We searched among 12 crystals that contain zirconium for one with a shear modulus of 146.9 GPa, within 5.0 GPa, calculating the shear modulus with PET-MAD-S 1.6 in UPET 0.3.1 for one candidate at a time.

The candidates and their formation energy, taken from earlier calculations, are summarised in the following table.

| candidate | structure | formation energy (eV/atom) |
|---|---|---|
| ZrHf3Si4 | Pm | −0.89 |
| ZrTaV4 | F-43m | −0.01 |
| Zr2CdHgS6 | R32 | −1.22 |
| ZrMoSiC | R3m | −0.46 |
| ZrTa3C4 | Pmmm | −0.81 |
| ZrWTe4 | Pc | −0.27 |
| ZrHfN2 | P-6m2 | −1.95 |
| ZrTiC2 | I4_1/amd | −0.97 |
| Zr4HfTa2N7 | C2/m | −1.68 |
| ZrSi5Ge4C2 | Pm | 0.15 |
| Zr3Mo3C2N4 | P3m1 | −0.77 |
| ZrHfRu2N4 | P2/m | −0.91 |

Among crystals that contain zirconium, earlier results indicate that a higher formation energy is mostly accompanied by a lower shear modulus. This relation was used to select the next candidate.

For the first candidate, ZrTiC2, we obtain a shear modulus of 162.6 GPa.

This is above the target, so we turned to a crystal with a higher formation energy, namely ZrTa3C4 (−0.81 eV/atom), which gives 148.0 GPa.

The crystal thus meets the target of 146.9 GPa within the tolerance and is the one the search was aimed at.